# Search for the pressure at which TaB2 (P6/mmm) reaches a target Drude plasma energy

Which pressure gives TaB2 (P6/mmm) a Drude plasma energy of 9.34 eV, within 0.01 eV? This is determined with PBEsol in the unnamed plane-wave code. No settings other than 0, 2, 4 and 8 GPa are available for runs.

The first run, at 0 GPa, gives 9.23 eV. Because the first run, at the end of the range, already came out too low, the search moves to the remaining side and continues with 4 GPa: 9.34 eV. This meets the target within the tolerance. The search ends after two runs.